Find which of 14 crystals that contain silicon has a minimum direct gap within 0.300 eV of 6.267 eV. Each candidate is calculated in turn, using PBE0@PBE in GPAW. The geometries used here come from relaxations with LDA. The mean atomic mass, already known for each candidate, is listed below.

| candidate | structure | mean atomic mass (u) |
|---|---|---|
| SiO2 | rutile | 20.0 |
| Si2SnO6 | C2 | 30.1 |
| Mg2SiGeO6 | R3 | 24.5 |
| Si3SnO8 | C2 | 27.6 |
| ZnGa2SiO6 | I4/m | 32.9 |
| SiC | R-3m | 20.0 |
| CaMgSi2O6 | C2/c | 21.7 |
| Si2CO6 | C2 | 18.2 |
| ZrSiO4 | Cmmm | 30.6 |
| Si3GeO8 | C2 | 23.7 |
| Si3Ge | P3m1 | 39.2 |
| SnSiO4 | Cmmm | 35.1 |
| Sr4SiIBr3 | P-43m | 82.8 |
| Si2N2O | Cmc2_1 | 20.0 |

For crystals that contain silicon, earlier results show the minimum direct gap is mostly smaller where the mean atomic mass is higher. That points the way.

1. Starting with Si2CO6, the calculated minimum direct gap is 9.417 eV.
2. Since the value exceeds the target, we choose a higher mean atomic mass: Si3Ge (39.2 u), which gives 1.996 eV.
3. Linearly, the target corresponds to a mean atomic mass of about 27.1 u. Among the remaining crystals, Si3SnO8, with 27.6 u, is nearest. It gives 6.294 eV.

That matches the target within the tolerance, and the search is complete after three runs.